For Zn2Cd2SeS3 (P3m1), the strain along [1-100] under uniaxial stress is sought at which the minimum direct gap equals 1.15 eV within a tolerance of 0.01 eV. The minimum direct gap is calculated with r2SCAN using GPAW 26.7.0. Structural relaxation had been performed separately, with PBEsol, before the values reported here were computed. Calculations are available only at 0, +1.2, +2.4 and +3.6 %.

The first run, at 0 %, gives 1.24 eV. A value that is too high at the very edge of the range leaves only one direction open. Accordingly, +2.4 % is tried next, with a result of 1.18 eV. A linear estimate from the last two runs places the target at about +3.6 %. The run is made at +3.6 %, the nearest available setting, and gives 1.15 eV. This lies within the tolerance, and no further runs are required.